### Finding a crystal with a chosen band gap among crystals of three elements

We have 10 crystals of three elements and want one whose band gap is 4.52 eV, give or take 0.10 eV. We calculate the band gap for one candidate after another with PBE+D3 in CP2K. We already know the mean atomic mass of every candidate, so we list it here:

| candidate | mean atomic mass (u) |
|---|---|
| Cd5PbSe6 (P-3m1) | 103.6 |
| Zn2TeS (R3m) | 72.6 |
| Ca4SnAs (I4mm) | 59.0 |
| GaPO4 (I-4) | 27.4 |
| In2SbP (R3m) | 95.6 |
| GeCO4 (P2_1) | 24.8 |
| GeSn3C2 (Cm) | 75.5 |
| KZnF3 (cubic perovskite) | 32.3 |
| Al3SbAs2 (I-4m2) | 58.8 |
| Mg3ZnSe4 (Pm-3m) | 56.8 |

Earlier results for crystals of three elements show that those with a higher mean atomic mass mostly have a smaller band gap. We use that to pick which candidate to try.

Our first calculation, for Zn2TeS, gives a band gap of 0.29 eV. The result is below the target, so we go for a lower mean atomic mass. With GaPO4, at 27.4 u, we get 4.56 eV. GaPO4 gives 4.56 eV, which meets the target of 4.52 eV after two runs.